At which strain along [1-100] under uniaxial stress does the basal-plane lattice thermal conductivity at 300 K of Al2O3 (R-3c) reach 24 W/(m K), within 1 W/(m K)? We answer this with PET-OMat-S calculations in UPET 0.3.1. The search is limited to -1.5, 0, +1.5 and +3 %. Runs at other settings are not possible.

We start at 0 %. The result is 27 W/(m K). That is too high. We need a second point to see the trend and choose +3 %. The result is 21 W/(m K). A straight line through the last two points gives about +1.5 %. The nearest available setting is +1.5 %. It yields 24 W/(m K). The result meets the tolerance. We stop here.